We search 9 crystals that contain germanium for a c-axis lattice thermal conductivity at 300 K of 18 W/(m K). The tolerance is 1 W/(m K). Candidates are calculated one at a time with PBEsol in the unnamed code.

The following table lists the transverse speed of sound of the candidates. All values come from earlier calculations.

| candidate | structure | transverse speed of sound (km/s) |
|---|---|---|
| Zn2SiGeSb4 | I-4 | 2.37 |
| Zn2GeSnAs4 | I-4 | 2.55 |
| GeO2 | rutile | 4.64 |
| CdAg2GeTe4 | I-42m | 1.53 |
| ZnGeAs2 | I-42d | 2.74 |
| ZnCu2GeTe4 | I-42m | 1.99 |
| Si3Ge11 | R3m | 3.33 |
| Ge11Sn3 | R3m | 2.58 |
| CuGeAsTe | R3m | 1.80 |

We know something from earlier results. In crystals that contain germanium, the c-axis lattice thermal conductivity at 300 K is mostly higher when the transverse speed of sound is higher. The search uses this. We calculate Zn2SiGeSb4 first. Its c-axis lattice thermal conductivity at 300 K is 14 W/(m K). The last result is too low. So the next candidate has a higher transverse speed of sound: Ge11Sn3, at 2.58 km/s. It gives 14 W/(m K). We are below the target. We pick a crystal with a higher transverse speed of sound. That is ZnGeAs2, with 2.74 km/s, and it gives 18 W/(m K). The target is met by ZnGeAs2, at 18 W/(m K). This took three runs.